Our goal here is a volume per atom of 25.26 Å³ for MgCdSn2Se4 (Cmmm), within 0.02 Å³. We vary the strain along [001] under uniaxial stress and calculate each setting with PBE in VASP. We can only run calculations at -1.6, -0.8, 0, +0.8 and +1.6 %, so those are the settings we have to work with.

The first run, at 0 %, gives 25.17 Å³. Right now we are too low. Here the physics helps: stretching a crystal usually gives it more volume. That points us to +1.6 %, which gives 25.32 Å³. If we draw a straight line through the last two points, it reaches the target near +0.96 %. We run the closest available setting, +0.8 %, and get 25.25 Å³. We are within the tolerance now, so we can stop. In total it takes three runs.

The table below lists every run from above, in the order we ran them.

| strain (%) | volume per atom (Å³) |
|---|---|
| 0 | 25.17 |
| 1.6 | 25.32 |
| 0.8 | 25.25 |